Runs with PBEsol in VASP determine at which biaxial strain in the (0001) plane the maximum atomic spin moment of Li3Fe3PdO8 (R-3m) comes to 3.853 μB, within 0.006 μB. Calculations can be run at -0.8, 0, +0.8 and +1.6 % only.

At +1.6 % the result is 3.886 μB.

Run one, at the limit of the range, gave too high a value, which leaves the settings on one side. Of these, +0.8 % is next and yields 3.857 μB.

That is close enough to the target, so the search stops here.